Search for a given band gap among crystals that contain zinc

The question was which of 16 crystals that contain zinc had a band gap of 0.44 eV, within 0.10 eV. The band gap was calculated for one candidate at a time with HSE06@PBE in GPAW. The crystal structures had been relaxed with PBE before these calculations. Each candidate's mean atomic mass had been known before the search and is given here.

| candidate | structure | mean atomic mass (u) |
|---|---|---|
| Mg5ZnSe6 | Cmmm | 55 |
| Mg2ZnCdO4 | Amm2 | 36 |
| Zn2SeS | P6_3mc | 60 |
| MgZn3O4 | Pm-3m | 36 |
| Zn3TeSe2 | Imm2 | 80 |
| Zn2CdHgS4 | P-42m | 72 |
| Na2ZnTe2 | P2_1/c | 73 |
| ZnF2 | fluorite | 34 |
| MgZn2CdTe4 | Pmm2 | 97 |
| Zn2CdHgSe4 | P-42m | 95 |
| MgZnSe2 | Pmc2_1 | 62 |
| ZnAl2Ga2CdO8 | C2/m | 36 |
| ZnSnPb6Te8 | P2/m | 153 |
| ZnCd3S4 | Cm | 66 |
| MgZn2O3 | C222_1 | 34 |
| MgZn3Ge4O12 | C2 | 35 |

In earlier results for crystals that contain zinc, those with a higher mean atomic mass tended to have a smaller band gap. Candidates were chosen with this in mind.

The first candidate was Mg5ZnSe6, whose band gap came out as 1.38 eV.

The result was too high, so a crystal with a higher mean atomic mass was taken next: Zn3TeSe2, whose mean atomic mass is 80 u. It gave 1.81 eV.

Contrary to the rule of thumb, Zn3TeSe2 gave a value further from the target. The mean atomic mass alone did not decide the outcome. Since the value exceeded the target, the next candidate was Zn2CdHgSe4, with a higher mean atomic mass of 95 u. Its result was 1.13 eV.

A linear estimate from the last two results placed the target near a mean atomic mass of 110 u. The closest candidate left was MgZn2CdTe4, with 97 u, which gave 1.87 eV.

MgZn2CdTe4 went against the expected trend, moving away from the target, which showed that more than the mean atomic mass mattered. To bring the value down, ZnSnPb6Te8 was calculated next, its mean atomic mass being 153 u and thus higher. The result was 0.47 eV.

This was the crystal sought, and the search ended after five runs.